Finding a crystal with a given Young's modulus among crystals that contain indium

Our task is to find a crystal. It should have a Young's modulus of 71.31 GPa, within 10.00 GPa. The candidates are 11 crystals that contain indium, and we calculate them one by one with MACE-MPA-0 in MACE. The next table shows one known value per candidate. It is the formation energy, taken from earlier calculations.

| candidate | formation energy (eV/atom) |
|---|---|
| ScInN2 (P-4m2) | −0.79 |
| GaInP2 (P3m1) | −0.29 |
| AlGa5In2As8 (Cm) | −0.32 |
| In3AuSn (Cm) | −0.06 |
| In2SbP (P-4m2) | −0.14 |
| Al2InBSb2As2 (Pmm2) | 0.01 |
| AlIn3N4 (P3m1) | −0.26 |
| AlIn4SbP4 (Cm) | −0.25 |
| Sc2AlInN4 (Pmmm) | −1.13 |
| YSc3In2N6 (Pmmm) | −1.12 |
| InB4Sb4P (I-4) | 0.31 |

For crystals that contain indium, a higher formation energy mostly goes with a lower Young's modulus. Earlier results show this. It helps us pick the next candidate. First we calculate In2SbP. The result is 50.61 GPa. This falls short of the target. Next we look for a lower formation energy. We take AlIn3N4, whose formation energy is −0.26 eV/atom. It yields 153.32 GPa. A linear estimate from the last two results places the target near a formation energy of −0.16 eV/atom. The closest remaining candidate is AlIn4SbP4, at −0.25 eV/atom, giving 73.31 GPa. This crystal is the one we wanted. The search ends after three runs.